Target: a minimum direct gap of 0.967 eV, within 0.100 eV. Candidates: 12 crystals of three elements. Each is calculated in turn with SCAN in VASP. Structures had been relaxed with r2SCAN+D3(BJ) before these calculations. For every candidate the mean atomic mass is known in advance:

\begin{tabular}{lr}
\hline
candidate & mean atomic mass (u) \\
\hline
MgGeO3 (Pnma) & 28.99 \\
Pt4Se5S3 (P3m1) & 105.95 \\
W2Se3S (C2/m) & 106.11 \\
PtSeS (P3m1) & 102.04 \\
Sn4Se7S (Cm) & 88.31 \\
WMo3S8 (Pmm2) & 60.68 \\
GeSn2Se6 (C2/m) & 87.10 \\
MgGeO3 (R-3) & 28.99 \\
GaB7P8 (Pmm2) & 24.57 \\
MoSeS (P6\_3mc) & 68.99 \\
MgSn5O6 (P4mm) & 59.49 \\
Bi3SbTe6 (Pm) & 151.43 \\
\hline
\end{tabular}

In earlier results for crystals of three elements, mean atomic mass and minimum direct gap mostly move in opposite directions. A candidate with a higher mean atomic mass is therefore expected to have a smaller minimum direct gap.

Starting with PtSeS gives 0.795 eV.

Since the value is too low, Sn4Se7S is tried next for its lower mean atomic mass of 88.31 u. It gives 1.036 eV.

The result lies within the tolerance, so this is the crystal being sought.